Biaxial strain in the (001) plane as a control parameter for the band gap of CdF2 (fluorite)

The biaxial strain in the (001) plane at which the band gap of CdF2 (fluorite) reaches 6.557 eV, within 0.007 eV, was determined from mBJ calculations performed with VASP. The atomic positions and cell parameters had been optimized with PBEsol before these calculations were performed. The search is limited to the values 0, +0.75, +1.5 and +2.25 %, at which calculations can be performed.

The first calculation, performed at 0 %, yielded 6.641 eV.

The first run sat at the edge of the available settings and exceeded the target. The search therefore moved inward to +1.5 %, where the result was 6.561 eV. With this value, the target is reproduced within the tolerance, and the search was terminated.